The question is which pressure brings the lattice parameter a of GeSn (zinc blende) to 6.09 Å, with a tolerance of 0.01 Å. It is answered with GFN1-xTB calculations in tblite. Results can be obtained for 0, 1.5, 3, 4.5 and 6 GPa, and for no setting in between or beyond.

The first run, at 1.5 GPa, gives 6.05 Å.

The value so far is too low. Since pressure usually shortens the lattice parameters, the next setting is 0 GPa, which gives 6.09 Å.

The value falls inside the tolerance, which ends the search.